**The mean nearest-neighbour distance of ZnO (wurtzite) as a function of thickness of a film with (10-10) faces: locating a target value**

At what thickness of a film with (10-10) faces does the mean nearest-neighbour distance of ZnO (wurtzite) reach 1.9521 Å, to within 0.0030 Å? We answer this with PBE calculations in the unnamed plane-wave code. Calculations are available only at 5.7, 8.5, 11.4 and 14.2 Å, so the answer has to be one of these settings.

The search opens with a run at 5.7 Å, which gives 1.8933 Å.
Starting from the end of the range gave a value that was too low. That leaves settings on one side only. With 8.5 Å the result is 1.9222 Å.
Still short of the target, we push on to 11.4 Å, where the result is 1.9407 Å.
We are closer but not there yet. Going further, to 14.2 Å, yields 1.9522 Å.
This lies within the tolerance, so 1.9521 Å counts as reached after four runs in total.